For NaCrO2 (R-3m), the strain along [1-100] under uniaxial stress is sought at which the mean nearest-neighbour distance equals 2.0404 Å to within 0.0010 Å. The runs were made in CP2K 2026.2 with LDA. For this question, results can be obtained at -3, -2, -1 and 0 % only.

A first run was made at -1 %, giving 2.0553 Å. Because stretching a crystal usually moves its atoms apart, a value that is too high indicates on which side the next setting should lie. The run is therefore made with -2 %. It gives 2.0476 Å. A straight line through the last two runs reaches the target at about -2.9 %. The nearest available setting, -3 %, was run next and gave 2.0404 Å. This agrees with the target of 2.0404 Å within the tolerance. The search is therefore completed, after three runs.